The target is a bulk modulus of 67 GPa for PbS (rock salt), with a tolerance of 1 GPa. The share of Pb replaced by Mg is varied, and each setting is calculated with PET-OMAD-S in UPET. Only the values 0, 25, 75 and 100 % can be sampled in the calculations.

The search begins at 100 %, which gives 71 GPa.

Run one used the outermost setting, and the value came out too high. The remaining settings are all on one side. The search moved to 25 %. This run gave 59 GPa.

A linear estimate from the last two runs puts the target near 75 %. The closest setting is 75 %. It gives 67 GPa.

This meets the target of 67 GPa within the tolerance. The search ends.

The table below lists all runs in the order in which they were made.

```
share replaced (%)  bulk modulus (GPa)
100                                 71
25                                  59
75                                  67
```